At which strain along [110] under uniaxial stress does the uniaxial stress of Hf4ZnSi (I422) come to −2.20 GPa, within 0.30 GPa? I answered this with calculations using PET-OMAD-S in UPET 0.3.1. Only -2, -1, +1 and +2 % can be used as settings.

The first run, at −1 %, gives −1.34 GPa. The value so far is too high. Since more stretching needs more tensile stress, I moved to −2 %, which gave −2.73 GPa. Since the target of −2.20 GPa lies between the results of the adjacent settings −2 % and −1 %, and neither is within the tolerance, the search stops here without a match. I take −2 % as the closest setting (−2.73 GPa). A linear estimate puts the target at about −1.6 %.